### Finding the strain along [010] under uniaxial stress at which NaTa3O8 (Pmmn) reaches a chosen uniaxial stress

Using SevenNet 0.13.0 and SevenNet-0+D3(BJ), we search for the strain along [010] under uniaxial stress at which NaTa3O8 (Pmmn) reaches a uniaxial stress of 1.8 GPa within 0.3 GPa. Calculations are available only at the following settings: -2.4, -1.2, +1.2 and +2.4 %.

At +2.4 %, the first result is 2.6 GPa. The value so far is too high. Because more stretching needs more tensile stress, the next setting should lie on the side this indicates, so we try -1.2 %. It gives -1.4 GPa. The linear estimate from the last two runs is about +1.7 %. Taking the nearest setting, +1.2 %, we find 1.3 GPa. Since +1.2 % and +2.4 % are neighbours and their results straddle 1.8 GPa without either falling within the tolerance, no available setting fits. The best we can do is +1.2 %, at 1.3 GPa. Drawing a straight line between the two results, the target is reached at about +1.7 %.

Below, the runs just described are set out in the order they were performed.

\begin{tabular}{lr}
\hline
strain (\%) & uniaxial stress (GPa) \\
\hline
2.4 & 2.6 \\
-1.2 & -1.4 \\
1.2 & 1.3 \\
\hline
\end{tabular}